# TaWN2 (Pmm2): biaxial strain in the (001) plane required for a given volume per atom

Task: find the biaxial strain in the (001) plane at which the volume per atom of TaWN2 (Pmm2) reaches 10.85 Å³, within 0.02 Å³. Calculations use PBE in the unnamed plane-wave code. The search is confined to -1.5, -0.75, 0, +0.75 and +1.5 %, since runs are possible at these settings only.

At +0.75 %, the first calculation yields 10.73 Å³. The result so far is too low, and stretching a crystal usually gives it more volume. On that basis the search continues with +1.5 %, which returns 10.85 Å³. That meets the target of 10.85 Å³ within the set tolerance, so no further runs are needed.